## An ionisation energy to order: picking from films that contain hafnium

Among 11 films that contain hafnium, we look for one whose ionisation energy is 8.4 eV, give or take 0.1 eV, using PBE0@PBE in GPAW to calculate one candidate after another. These calculations start from structures that had already been relaxed with PBEsol.

Each candidate's band gap has been calculated before. The values are as follows.

| candidate | crystal structure | film | band gap (eV) |
|---|---|---|---|
| HfSnS4(010) | Pc | 12.6 Å | 2.131 |
| Hf3SiO8(010) | Cmmm | 9.9 Å | 4.776 |
| Ba2HfO4(001) | I4/mmm | 6.7 Å | 4.609 |
| Zr4HfO10(100) | I4/m | 8.0 Å | 3.131 |
| BaHfS3(11-20) | P3m1 | 8.9 Å | 3.471 |
| HfSnO4(010) | P2_1/m | 6.9 Å | 5.273 |
| BaHfTe3(100) | Pnma | 4.0 Å | 1.897 |
| ZrHfO4(100) | Pmmn | 7.1 Å | 6.158 |
| HfSO(001) | P2_13 | 11.3 Å | 4.024 |
| Hf2Sn3O10(001) | – | 8 Å, Hf at the surface | 4.089 |
| HfSiO4(110) | I4_1/amd | 4.6 Å | 6.561 |

Within films that contain hafnium, earlier results link a larger band gap to a higher ionisation energy in most cases. That link steers the choice.

We begin with Hf2Sn3O10(001). Its ionisation energy comes out as 6.8 eV. That is too low, so the next candidate should have a larger band gap: ZrHfO4(100), at 6.158 eV. It gives 7.4 eV. The value is below the target, so the next choice is HfSiO4(110), with a larger band gap of 6.561 eV, and it gives 9.5 eV. After three runs, the search stops here. The pattern in the data, together with the rule behind the search, places the wanted band gap somewhere between 6.158 eV and 6.561 eV. None of the remaining candidates lies in that interval, and the best result so far is 7.4 eV, for ZrHfO4(100).